Calculations with GFN1-xTB in tblite 0.8.0 are used to find the biaxial strain in the (001) plane at which the in-plane stress of In4SbAsP2 (P-4m2) equals 0.79 GPa to within 0.08 GPa. Runs can only be made at the following settings: -1.5, -0.75, +0.75 and +1.5 %.

At −0.75 %, the first calculation yields −0.44 GPa. Status: the value is too low. It is known that more stretching needs more tensile stress. Setting +1.5 % lies on the side this indicates, and its result is 0.80 GPa. This agrees with the target within tolerance, which ends the search. Exactly 0.79 GPa would correspond to about +1.482 %, by interpolation between runs.